Pressure as a means of setting the mean nearest-neighbour distance of PbTiO3 (cubic perovskite)

The aim is to find the pressure that brings the mean nearest-neighbour distance of PbTiO3 (cubic perovskite) to 2.1406 Å with a tolerance of 0.0030 Å. Calculations are carried out at the PET-OMat-S level in UPET 0.3.1. The settings considered here are limited to 0, 4, 8, 12 and 16 GPa.

Starting at 16 GPa, we obtain 2.0942 Å. The present value is too low. Because pressure usually brings the atoms closer together, the appropriate next setting is 12 GPa, and this yields 2.1061 Å. A linear estimate based on the last two runs places the target near 0.4 GPa. The closest setting available is 0 GPa, which yields 2.1499 Å. A linear estimate from the two latest runs gives approximately 2.5 GPa. Running at the nearest available setting, 4 GPa, yields 2.1337 Å. Although the results for the adjacent settings 0 GPa and 4 GPa enclose the target of 2.1406 Å, neither is sufficiently close. The search therefore ends without a match, the best result being 2.1337 Å for 4 GPa. Interpolating linearly gives an estimate of roughly 2.3 GPa.